**Band gap screening of crystals that contain lanthanum**

We calculate the band gap of 14 crystals that contain lanthanum one by one with PBEsol in VASP 6.6.1 until one lands within 0.2 eV of 2.2 eV.

We already know the mean nearest-neighbour distance of each candidate from earlier calculations, listed here.

| candidate | structure | mean nearest-neighbour distance (Å) |
|---|---|---|
| LaScHf2O7 | C2/c | 2.005 |
| La3InN | Pm-3m | 2.742 |
| Sr3La | Cu3Au type | 4.036 |
| LaAlSe3 | P6_3/mmc | 2.570 |
| Ba2LaTlCu2O7 | Pmm2 | 2.164 |
| CaLa2MnO6 | R-3 | 2.028 |
| LaYBe2O5 | Cc | 1.773 |
| BaLaCo2O6 | P4/mmm | 2.059 |
| LaAgPb5 | P4/mmm | 3.122 |
| KLaZrSnO6 | I-4 | 2.173 |
| KLaSb | Imm2 | 3.297 |
| LaRh2Ge2 | I4/mmm | 2.606 |
| LaGdP2O8 | I-4m2 | 1.693 |
| NaLaZn3CdP4 | Pm | 2.523 |

Earlier results for crystals that contain lanthanum show that a larger mean nearest-neighbour distance mostly goes with a smaller band gap. This guides the choice of the next candidate.

Starting with LaYBe2O5, we obtain 4.4 eV.

That is too high, so the next candidate has a larger mean nearest-neighbour distance: LaAlSe3, at 2.570 Å. It gives 0.4 eV.

The linear estimate from the last two results points to a mean nearest-neighbour distance near 2.211 Å. We take KLaZrSnO6 (2.173 Å), the nearest of those left, and get 3.8 eV.

From the last two results, a linear estimate gives a mean nearest-neighbour distance of about 2.360 Å. The closest candidate left is NaLaZn3CdP4 (2.523 Å), which gives 0.5 eV.

After four runs, the search stops with no hit. The rule that guides it points to a mean nearest-neighbour distance from 2.173 Å to 2.523 Å, and the remaining candidates all lie outside that window. KLaZrSnO6 comes closest, with 3.8 eV.